At which share of B replaced by Al does BN (single layer) reach a mean nearest-neighbour distance of 1.63 Å, within 0.02 Å? This is determined by calculations with revPBE in SIESTA 5.4.2. Runs exist for 0, 25, 50, 75 and 100 % only. Other settings are not covered.

Starting value: 1.55 Å at 50 %. This is too low. A single run does not show which direction raises the value, so a second run is made at 75 %. It gives 1.64 Å. The result matches 1.63 Å within the tolerance. The search ends after two runs. An exact value of 1.63 Å corresponds, by interpolation, to about 72.2 %.